## The pressure at which Cu2Te (antifluorite) reaches a chosen maximum zone-centre phonon frequency without LO shift

Using PBE in GPAW, I searched for the pressure at which the maximum zone-centre phonon frequency without LO shift of Cu2Te (antifluorite) equals 150.46 cm⁻¹, within a tolerance of 2.00 cm⁻¹. Please keep in mind that the runs are restricted to 0, 3, 6 and 9 GPa.

The calculation at 0 GPa, the first of the series, gave 103.96 cm⁻¹. 3 GPa was tried next, because the first run, made at the end of the range of settings, gave a value that was too low and left candidates on one side only. It gave 122.84 cm⁻¹. Drawing a straight line through the last two results, one arrives at about 7.4 GPa. The closest setting available is 6 GPa, and it gave 138.30 cm⁻¹. The last two runs, joined by a straight line, suggest about 8.4 GPa. At 9 GPa, the nearest setting available, the result was 151.70 cm⁻¹. With this result the target is met within the tolerance, after four runs.